**Finding the right pressure for a target volume per atom in ZnO (zinc blende)**

Using rigid-ion Morse in LAMMPS, I looked for the pressure at which the volume per atom of ZnO (zinc blende) equals 11.24 Å³ to within 0.02 Å³. I could only run the calculations at 0, 1.5, 3 and 6 GPa, so the answer has to come from those settings.

My first run, at 0 GPa, gives 11.66 Å³. So far the value was too high. It is well established that pressure lowers the volume per atom, so the next setting to try was 1.5 GPa, and it gave 11.54 Å³. By a straight line through the last two points, the target should lie around 5.2 GPa. At 6 GPa, the nearest setting, the result is 11.25 Å³. This is within the tolerance, so the search is over.

For completeness, here are all the runs described above, in the order I made them.

\begin{tabular}{lr}
\hline
pressure (GPa) & volume per atom (Å³) \\
\hline
0 & 11.66 \\
1.5 & 11.54 \\
6 & 11.25 \\
\hline
\end{tabular}